**Finding a target maximum zone-centre phonon frequency without LO shift among crystals of three elements**

Which of 10 crystals of three elements has a maximum zone-centre phonon frequency without LO shift of 549.1 cm⁻¹, within 20.0 cm⁻¹? We calculate the maximum zone-centre phonon frequency without LO shift with MACE-MPA-0 in MACE 0.3.16, one candidate at a time.

Known in advance: the mean atomic mass of each candidate. Here it is:

\begin{tabular}{lr}
\hline
candidate & mean atomic mass (u) \\
\hline
ZnPbTe2 (R-3m) & 131.9 \\
Ti6NO2 (P-31m) & 37.0 \\
TiRuO4 (P-42\_1m) & 35.5 \\
HfNbS4 (P-4m2) & 66.6 \\
VMn3O8 (Pmmm) & 28.6 \\
MgZn4O8 (F-43m) & 31.8 \\
GeSnSe4 (Cmmm) & 84.5 \\
Cu2AgIr (I-4m2) & 106.8 \\
Ni4Si3Sn (R3) & 54.7 \\
TaW3Si8 (I4/mmm) & 79.8 \\
\hline
\end{tabular}

Among crystals of three elements, earlier results link mean atomic mass and maximum zone-centre phonon frequency without LO shift: those with a higher mean atomic mass mostly have a lower maximum zone-centre phonon frequency without LO shift. This helps us pick.

1. We start with Ti6NO2. The result is 485.9 cm⁻¹.
2. The result is below the target. Next: a crystal with a lower mean atomic mass, namely MgZn4O8 (31.8 u). Result: 513.0 cm⁻¹.
3. This is too low. So the next crystal should have a lower mean atomic mass. We take VMn3O8, with mean atomic mass 28.6 u. It gives 539.5 cm⁻¹.

The result is within the tolerance of the target. We have found the crystal.